The question is at which pressure the Fermi velocity of NiPtAsI (P3m1) reaches 3.685 ×10⁵ m/s, within 0.020 ×10⁵ m/s. We answer it with PBE calculations in CP2K 2026.2. The set of possible runs is limited to 0, 2, 4 and 6 GPa.

Our first setting is 0 GPa, and it gives 3.318 ×10⁵ m/s. So the opening run was at the edge of the range, and it gave too low a value. There is no room to go further out, which means every remaining candidate is on one side. We take 2 GPa next and get 3.469 ×10⁵ m/s.

If we draw a straight line through the last two runs, it reaches the target at about 4.9 GPa. The nearest setting we can use is 4 GPa, and that gives 3.591 ×10⁵ m/s. A straight line through the last two results hits the target at roughly 5.5 GPa. The nearest setting to that is 6 GPa, which gives 3.684 ×10⁵ m/s. That is within the tolerance, so the search ends here, after four runs.